**A prescribed minimum direct gap for SiSnSe3S (single layer) and the biaxial strain in its plane required to reach it**

For SiSnSe3S (single layer), the biaxial strain in its plane is sought at which the minimum direct gap amounts to 0.967 eV, with a tolerance of 0.004 eV. Calculations with r2SCAN in VASP 6.6.1 serve to find it. The settings open to calculation are restricted to -1.2, 0, +1.2 and +2.4 %.

The starting point is 0 %, for which 0.995 eV is found.

This value is too high. Since a single run does not show in which direction to proceed, a second run is made at −1.2 %. It gives 1.025 eV.

A straight line through the last two runs reaches the target at about +1.1 %. The nearest available setting is +1.2 %, which gives 0.967 eV.

The deviation from the target of 0.967 eV is within the tolerance, so the search stops here, after three runs in all.